Target for TlCl (rock salt): ionisation energy of 5.475 eV, tolerance 0.009 eV. The setting varied is thickness of a film with (001) faces. Calculations use PBE in VASP. Runs are possible only at 6.5, 9.8, 13.1 and 16.3 Å.

At 9.8 Å the result is 5.601 eV. Too high, and the direction is not yet known. Second run at 6.5 Å: 5.651 eV. The result moved away from the target, so 13.1 Å, on the other side, is next: 5.561 eV. Still short of the target. Further on, at 16.3 Å: 5.476 eV. This is within tolerance of the target, so the search ends.